Question: which of the 12 crystals that contain indium reaches a maximum zone-centre phonon frequency without LO shift of 313.6 cm⁻¹, within 20.0 cm⁻¹? It is answered by calculating one candidate at a time with MACE-MPA-0 in MACE. Known bulk moduli of the candidates, from earlier calculations, are listed below.

```
candidate         bulk modulus (GPa)
GaInAsN (R3m)                   73.2
In4SbP2N (R3m)                  61.5
Na2CrInO4 (C2/m)                98.3
ScInS2 (R3m)                    38.3
AlIn4SbP4 (I-4)                 67.6
GaInCuO4 (Imma)                122.3
AlInS3 (R-3c)                   75.6
In2Ni3Au (I4mm)                 94.2
Al3InO6 (C2/m)                 144.1
InBP2 (R3m)                     71.6
YAlInN3 (P2_1)                 125.8
GaInSe3 (R32)                   58.6
```

To choose the next candidate, use the trend seen earlier for crystals that contain indium: those with a higher bulk modulus mostly have a higher maximum zone-centre phonon frequency without LO shift.

Starting with Al3InO6, the result is 831.7 cm⁻¹. Since the value is too high, the search moves to a lower bulk modulus. The choice is In4SbP2N (61.5 GPa), which gives 516.4 cm⁻¹. To bring the value down, ScInS2 is taken next, since its bulk modulus is lower (38.3 GPa). The result is 315.5 cm⁻¹. Match found. The search is complete after three runs.